Here we ask which of 12 crystals that contain oxygen comes within 4 GPa of an elastic constant C44 of 27 GPa. Calculations with PBEsol in VASP 6.6.1 are run for one candidate after another. Earlier calculations provide the formation energy of every candidate, as listed here.

| candidate | formation energy (eV/atom) |
|---|---|
| AlGa3Ag4O8 (R-3m) | -1.51 |
| SrGe2PbO6 (Fm-3m) | -1.90 |
| Na2InH4ClO4 (P4/nmm) | -1.39 |
| ZnSnO3 (R-3) | -1.61 |
| ScInCu2O4 (R-3m) | -1.81 |
| MgTiZnSnO6 (R3) | -2.33 |
| Sr2HfTiO6 (I4/m) | -3.39 |
| CsNaNb2O6 (P4/mmm) | -2.48 |
| Al2Si2O7 (Fd-3m) | -2.75 |
| BaSrHf2O6 (P4/mmm) | -3.48 |
| Mg3ZnO4 (Pm-3m) | -2.47 |
| TiRuO4 (I4_1md) | -2.10 |

When choosing among crystals that contain oxygen, it helps that a higher formation energy has mostly gone with a lower elastic constant C44 in earlier results for such crystals. We let this guide the search.

We begin with SrGe2PbO6, which gives 145 GPa.

The value lies above the target, so we turn to Na2InH4ClO4, whose formation energy of -1.39 eV/atom is higher. It comes out at 19 GPa.

Joining the last two results with a straight line points to a formation energy of about -1.42 eV/atom. Among the remaining crystals, AlGa3Ag4O8 is closest with -1.51 eV/atom. It yields 17 GPa.

With AlGa3Ag4O8 we ended up further from the target, contrary to the rule of thumb. Clearly formation energy does not decide everything, and we continue. We are too low, which points to a crystal with a lower formation energy. With -1.61 eV/atom, ZnSnO3 fits, and it gives 29 GPa.

This is the crystal we were looking for.